## Determination of the share of Te replaced by S yielding a specified shear modulus for BeTe (zinc blende)

Calculations with PBEsol in Quantum ESPRESSO were used to find the share of Te replaced by S at which BeTe (zinc blende) attains a shear modulus of 46.23 GPa, within 1.00 GPa. Runs are restricted to the settings 0, 25, 50, 75 and 100 %.

The first run, at 0 %, gave 41.36 GPa.

With the first run placed at the end of the range and its value found to be too low, the settings on one side were excluded. The calculation at 25 % followed and gave 45.71 GPa.

The target of 46.23 GPa was thus met within the tolerance, and no further runs were made.